Target for Sb (Pm-3m): Fermi velocity of 16.759 ×10⁵ m/s, tolerance 0.010 ×10⁵ m/s. The setting varied is pressure. Calculations use r2SCAN in VASP 6.6.1. Only 0, 0.5, 1, 1.5 and 2 GPa are open for calculation.

Starting at 0 GPa: 16.591 ×10⁵ m/s. Too low on the first run, which already used an extreme setting. The search can only continue on the opposite side. 1 GPa gives 16.710 ×10⁵ m/s. A straight line through the last two runs reaches the target near 1.41 GPa. Nearest available setting 1.5 GPa gives 16.763 ×10⁵ m/s. This is within tolerance of the target, so the search ends.